Which of 9 crystals of three elements has a mean nearest-neighbour distance of 2.21 Å, within 0.02 Å? We calculate the mean nearest-neighbour distance one candidate at a time with PBEsol in Quantum ESPRESSO 7.5. We already have the mean atomic mass for all candidates, as listed below.

\begin{tabular}{lrr}
\hline
candidate & structure & mean atomic mass (u) \\
\hline
MgGeSe3 & R-3 & 66.8 \\
InAu3S2 & Pmma & 128.3 \\
AlGa2N3 & P-3m1 & 34.7 \\
Sc3CdC & Pm-3m & 51.9 \\
Zn5TeS4 & I-4m2 & 58.3 \\
In2SeS2 & Imm2 & 74.5 \\
Cd4HgS5 & R3m & 81.1 \\
HgPbTe2 & P-4m2 & 165.7 \\
Co2NiS4 & spinel & 43.5 \\
\hline
\end{tabular}

For crystals of three elements, earlier calculations suggest that the mean atomic mass and the mean nearest-neighbour distance tend to rise together: a higher mean atomic mass mostly means a larger mean nearest-neighbour distance. That guides which candidate to try.

The search begins with HgPbTe2. Its mean nearest-neighbour distance is 2.91 Å.

Being too high, this points towards a lower mean atomic mass. The candidate Co2NiS4, with a mean atomic mass of 43.5 u, gives 2.16 Å.

Following a straight line through the two latest results, we aim for a mean atomic mass of about 51.6 u. That points to Sc3CdC (51.9 u), which gives 2.44 Å.

We are closing this search with no hit. Judging by the results so far and the rule we searched by, the mean atomic mass of the wanted crystal should lie between 43.5 u and 51.9 u. None of the untried candidates has a mean atomic mass in that interval. The closest was Co2NiS4, with 2.16 Å.